Calculations with r2SCAN+D3(BJ) in GPAW search 10 crystals of the CdI2 type for a Fermi velocity of 5.9 ×10⁵ m/s, within 0.1 ×10⁵ m/s. One candidate is calculated at a time. Each candidate's mean atomic mass is known beforehand, as listed below.

```
candidate,mean atomic mass (u)
CoO2,30.3
IrTe2,149.1
PdSe2,88.1
NbTe2,116.0
SnTe2,124.6
VS2,38.4
BiS2,91.0
VTe2,102.0
TiSe2,68.6
VSe2,69.6
```

Earlier results for crystals of the CdI2 type suggest a rule. A higher mean atomic mass mostly comes with a higher Fermi velocity. Candidates were chosen with this in mind. The search begins with CoO2, which gives 1.8 ×10⁵ m/s. This lies below the target. A higher mean atomic mass is needed. VTe2 has 102.0 u and gives 2.5 ×10⁵ m/s. This is too low. A crystal with a higher mean atomic mass is next. This is IrTe2, with a mean atomic mass of 149.1 u. It gives 6.0 ×10⁵ m/s. The crystal meets the condition. The search took three runs.